This search looked for the strain along [100] under uniaxial stress that brought the minimum direct gap of Al4SbAs2P (Pmm2) to 0.751 eV, with a tolerance of 0.005 eV, using PBEsol in VASP. Runs were possible only at the following settings: 0, +0.8, +1.6 and +2.4 %.

A first calculation was made at +2.4 %. The result was 0.774 eV. A value that was too high came from the first run, which had used the setting at the end of the range. The search therefore continued with +0.8 % on the only side left, and this run gave 0.716 eV.

Following a straight line through the last two points, the target was expected at about +1.77 %. The next run, at +1.6 %, gave 0.750 eV. The result lay close enough to the target of 0.751 eV, so the search stopped here.